LiInBi8Te14 (P2/m): strain along [010] under uniaxial stress needed for a given volume per atom

Goal: find the strain along [010] under uniaxial stress at which the volume per atom of LiInBi8Te14 (P2/m) reaches 31.753 Å³, within 0.040 Å³. Calculated with PBE+D3(BJ) in VASP. The available settings are -4.5, -3, -1.5 and 0 %. Nothing in between can be run.

Started at 0 %. Result: 32.234 Å³. Value too high at this point. Stretching a crystal usually gives it more volume, so we try -3 % next. The run gives 31.864 Å³. From a straight line through the last two results: about -3.9 %. Nearest setting, -4.5 %, gives 31.667 Å³. There is no setting that works. -4.5 % gives a result on one side of 31.753 Å³, -3 % on the other. Both are outside the tolerance. We keep -4.5 %, with 31.667 Å³, as the closest. Between the two, a straight line reaches the target at about -3.8 %.